This search looks for the biaxial strain in the (110) plane at which the mean nearest-neighbour distance of Ba3Mo2O7 (I4/mmm) hits 2.1582 Å to within 0.0020 Å, using PBEsol as implemented in Quantum ESPRESSO. The setup allows runs at -3, -2, -1 and 0 % and at nothing in between.

Starting point: 0 %, which gives 2.1886 Å. The value so far is too high. Since stretching a crystal usually moves its atoms apart, the next setting to try is −1 %, which gives 2.1732 Å. Drawing a straight line through the last two points puts the target near −2.0 %. So we go to −2 %, which gives 2.1576 Å. That meets the target: at −2 % the result is 2.1576 Å, after three runs in total.